At which biaxial strain in the (001) plane does the minimum optical phonon frequency of ScAl3 (Cu3Au type) come to 217.07 cm⁻¹, within 0.80 cm⁻¹? Calculations with PBE in GPAW 26.7.0 answer this. Calculations can be run only at the following settings: -1.5, -0.75, 0, +0.75 and +1.5 %.

Starting at 0 %, the calculation gives 231.27 cm⁻¹. That is above the target, but one point does not tell which way to go. A run at +0.75 % gives 224.26 cm⁻¹. A linear estimate from the last two runs puts the target at about +1.52 %. We run the nearest available setting, +1.5 %, and get 216.59 cm⁻¹. With this result inside the tolerance, the search for 217.07 cm⁻¹ is complete after three runs.